To find the biaxial strain in the (001) plane at which Fe2CoPd (P4/mmm) has a density of 9.30 g/cm³ (within 0.01 g/cm³), I ran PBE calculations in the unnamed plane-wave code. Runs are restricted to the following settings: -4.5, -3, -1.5 and 0 %.

The first run is at 0 % and gives 9.04 g/cm³. So far the value is too low. The next setting follows from the fact that stretching a crystal usually lowers its density, which points to -3 %. Its result is 9.24 g/cm³. Linearly, the last two runs point to about -3.9 %. The nearest setting is -4.5 %, and the calculation there gives 9.30 g/cm³. That result is within the tolerance of the target, which ends the search.